This section describes how I searched for the pressure at which the density of ZrO2 (fluorite) equals 6.711 g/cm³ within 0.020 g/cm³, with calculations at the PBEsol level in GPAW 26.7.0. Only 0, 4, 8, 12 and 16 GPa can be used as settings.

The first run, at 0 GPa, gives 6.341 g/cm³. I found the value to be too low. As pressure raises the density, the next setting to try was 8 GPa, and it gave 6.531 g/cm³.

A linear estimate from the last two points gives about 15.6 GPa, so I chose the nearest available setting, 16 GPa. This yields 6.706 g/cm³. This is within the tolerance of the target, so I stopped the search here.